Aim of this experiment: find the share of S replaced by Se that brings the lattice parameter c of CdZnS2 (P-4m2) to 5.712 Å (tolerance 0.010 Å). Method: Stillinger-Weber, as implemented in LAMMPS. The runs can only be carried out at the following settings: 0, 25, 50, 75 and 100 %.

Run 1 is made at 75 %. Result: 5.771 Å. That is too high. With one run we cannot tell which way to go, so a second run is made at 25 %. It gives 5.648 Å. From a linear estimate through the two most recent runs, the target should lie at about 51 %. The next run is at 50 %, the nearest available setting, and gives 5.708 Å. That is close enough to the target, and no further run is needed.

The table that follows records each run in turn, in the order of execution.

| share replaced (%) | c (Å) |
|---|---|
| 75 | 5.771 |
| 25 | 5.648 |
| 50 | 5.708 |